Finding a crystal with a wanted density among crystals of space group P3m1 that contain nitrogen

Which of 13 crystals of space group P3m1 that contain nitrogen has a density of 13.208 g/cm³, within 0.200 g/cm³? We calculate the density for one candidate at a time with r2SCAN in VASP. The mean atomic mass of every candidate is known in advance. It is listed below.

```
candidate   mean atomic mass (u)
HfTi4NbN6                   45.6
ScGaIn2N4                   50.0
AlGa3In2N6                  45.8
ZnSiN2                      30.4
TaWN2                       98.2
AlB2N3                      15.1
Zr2WMo3N6                   61.5
CaTiN2                      29.0
NbCrN2                      43.2
Al6As3P2N                   38.6
AlIn2P2N                    55.4
TiCdN2                      47.1
ZrV5CN5                     35.7
```

Earlier results on crystals of space group P3m1 that contain nitrogen show mean atomic mass and density rising together in most cases. So a higher mean atomic mass points to a higher density.

Starting with HfTi4NbN6, we obtain 7.508 g/cm³.

The result falls short of the target, so a higher mean atomic mass is needed. TaWN2 has 98.2 u and gives 13.088 g/cm³.

This is the crystal we looked for.